Dependence of the uniaxial stress of Li (hcp) on the strain along [0001] under uniaxial stress and search for a target value

Calculations with PET-MAD-S 1.6, performed in UPET, are used to find the strain along [0001] under uniaxial stress that brings the uniaxial stress of Li (hcp) to 1.059 GPa within 0.080 GPa. Runs can be carried out at -3, -1.5, +1.5 and +3 % and at no other settings.

At −3 %, a value of −0.685 GPa is obtained.

Because more stretching needs more tensile stress, and the current value is too low, the search was moved to +1.5 %. There, 0.528 GPa was obtained.

A linear estimate from the last two runs places the target at about +3.5 %. The calculation is therefore performed at +3 %, the closest available setting, and yields 1.009 GPa.

This is within the tolerance of the target, 1.059 GPa, and the search was ended after three runs.